The volume per atom of Si2GeSnO8 (Imm2) as a function of strain along [010] under uniaxial stress

The question is this. At which strain along [010] under uniaxial stress does the volume per atom of Si2GeSnO8 (Imm2) reach 9.57 Å³, within 0.01 Å³? We answer it with calculations using rigid-ion Morse in LAMMPS 22 Jul 2025. The available settings are limited to 0, +0.5, +1 and +1.5 %. Other settings cannot be computed.

We start at 0 %. The result is 9.54 Å³. Here the result is too low. Since stretching a crystal usually gives it more volume, we can tell where to look rather than guess. The next run uses +1 %, and it yields 9.60 Å³.

A linear estimate from the last two runs puts the target at about +0.50 %. The closest setting we can use is +0.5 %, and it gives 9.57 Å³. We are now within the tolerance, and the search is complete.